Biaxial strain in the (001) plane as a control on the density of BaTiO3 (cubic perovskite)

I now ask what biaxial strain in the (001) plane brings the density of BaTiO3 (cubic perovskite) to 6.263 g/cm³, allowing a tolerance of 0.020 g/cm³. To find out, I carried out a series of PBEsol calculations in Quantum ESPRESSO 7.5. Calculations are available only at the following settings: -4.5, -3, -1.5 and 0 %.

A first calculation at −3 % yields 6.388 g/cm³.

It is known that stretching a crystal usually lowers its density. With the current value too high, this points me towards −1.5 %, where the result is 6.268 g/cm³.

This lies within the tolerance of the target, so I end the search here, after two runs.